Finding the strain along [0001] under uniaxial stress at which GaCuPCl (R3m) reaches a chosen minimum direct gap

For GaCuPCl (R3m), we look for the strain along [0001] under uniaxial stress at which the minimum direct gap comes to 1.123 eV, allowing a deviation of 0.009 eV. Each run uses PBE in Quantum ESPRESSO. Calculations are available only at the following settings: 0, +1.5, +3 and +4.5 %.

At 0 %, the first result is 1.304 eV. Here the first result is too high, and it came from an extreme setting. That leaves settings on one side only. Taking +1.5 % next, we obtain 1.250 eV. The linear estimate from the last two runs is about +5.0 %. Taking the nearest setting, +4.5 %, we find 1.123 eV. We have reached the target of 1.123 eV within the tolerance, so we stop.